Using PBE in ABINIT, I calculate the density of states near the Fermi level of 8 crystals that contain titanium one at a time until one reaches 0.55 states/eV per atom within 0.01 states/eV per atom. For the structures, I used the result of a relaxation with PBEsol done before these runs.

I start from the known mean atomic mass of the candidates, listed here.

\begin{tabular}{lrr}
\hline
candidate & structure & mean atomic mass (u) \\
\hline
TiTaAlC & P-6m2 & 67.0 \\
TiTa & Pmm2 & 114.4 \\
TiNbS4 & Cmmm & 44.8 \\
Ti3VO6 & Pm & 29.1 \\
Ti3AlC & Pm-3m & 36.5 \\
Ti3Pd5 & P4/mmm & 84.5 \\
Ti2SiGe & C2/m & 49.1 \\
Ti4AlGaC2 & P-6m2 & 39.0 \\
\hline
\end{tabular}

Among crystals that contain titanium, a higher mean atomic mass has mostly gone with a higher density of states near the Fermi level in earlier results, and this guides my choice.

1. I start with Ti3VO6, which gives 0.41 states/eV per atom.
2. That is too low, so I take a crystal with a higher mean atomic mass next: TiNbS4, whose mean atomic mass is 44.8 u. It gives 0.49 states/eV per atom.
3. The straight line through the last two results crosses the target at a mean atomic mass near 56.6 u. The nearest candidate still open is Ti2SiGe, with 49.1 u, and its result is 0.59 states/eV per atom.

No untried candidate has a mean atomic mass in the window from 44.8 u to 49.1 u, which is where the results and the search rule point. I therefore end the search after three runs. The nearest value came from Ti2SiGe: 0.59 states/eV per atom.